Worked example: searching crystals of two elements for a given mean nearest-neighbour distance

Using VASP and r2SCAN+rVV10, the mean nearest-neighbour distance of 14 crystals of two elements is calculated candidate by candidate until one reaches 2.5605 Å within 0.0400 Å.

For every candidate, the mean atomic mass is known in advance:

```
candidate    structure  mean atomic mass (u)
SiTe2        CdI2 type                  94.4
LaIn         CsCl type                 126.9
InN        zinc blende                  64.4
Y2O3              R-3c                  45.2
VB2             P6/mmm                  24.2
ZnCu             Fd-3m                  64.5
PdCl2             C2/m                  59.1
B2Te5             I4/m                  94.2
FeSe         rock salt                  67.4
LiCl         rock salt                  21.2
Ge3N2              R3m                  49.2
Al2Cu           P4/mmm                  39.2
InSb            P4/mmm                 118.3
Na3Bi         P6_3/mmc                  69.5
```

Among crystals of two elements, earlier results show that the mean nearest-neighbour distance is mostly larger where the mean atomic mass is higher. This rule guides the search. The first candidate is VB2, whose mean nearest-neighbour distance comes out as 1.9125 Å. To bring the value up, the next candidate has a higher mean atomic mass: Na3Bi (69.5 u). It returns 3.1544 Å. Drawing a straight line through the last two points suggests a mean atomic mass of roughly 47.8 u. We take Ge3N2, with 49.2 u, and obtain 2.1104 Å. By a straight line through the two latest results, the target lies near a mean atomic mass of 58.0 u. Trying PdCl2 (59.1 u) gives 2.3152 Å. Next, a linear estimate gives a mean atomic mass of about 71.0 u, and FeSe, with 67.4 u, is the closest candidate left. It gives 2.6122 Å. A straight line through the last two results puts the target at a mean atomic mass of about 66.0 u. Of the remaining candidates, ZnCu (64.5 u) comes nearest and gives 2.5245 Å. That result matches the target of 2.5605 Å, and the search stops after six runs.